# Tuning the volume per atom of CuAg (P4/mmm) through the strain along [001] under uniaxial stress

The aim here is to find the strain along [001] under uniaxial stress at which CuAg (P4/mmm) has a volume per atom of 14.412 Å³, to within 0.006 Å³, using r2SCAN in VASP 6.6.1. The calculations are limited to a fixed set of settings, namely -3, -1.5, 0, +1.5 and +3 %.

The search begins at 0 %, with a result of 14.443 Å³.

It is well established that stretching a crystal usually gives it more volume. With the current value too high, the sensible next choice is -3 %, and it yields 14.395 Å³.

From a linear estimate based on the last two runs, the target lies at about -1.9 %. Running at -1.5 %, the nearest available setting, yields 14.409 Å³.

This meets the tolerance, and the search ends here, having taken three runs in total.